# Exercise: the biaxial strain in the (111) plane that gives GaP (zinc blende) a chosen mean nearest-neighbour distance

At what biaxial strain in the (111) plane is the mean nearest-neighbour distance of GaP (zinc blende) equal to 2.3722 Å, within 0.0007 Å? We answer with PET-OMat-S runs in UPET 0.3.1. Only the settings -0.8, 0, +0.8 and +1.6 % can be used for runs.

We begin at +0.8 % and obtain 2.3845 Å.

The value is too high. We know that stretching a crystal usually moves its atoms apart, so −0.8 % is the setting to try, and it yields 2.3718 Å.

The result meets the target 2.3722 Å within the tolerance, so no further run is needed.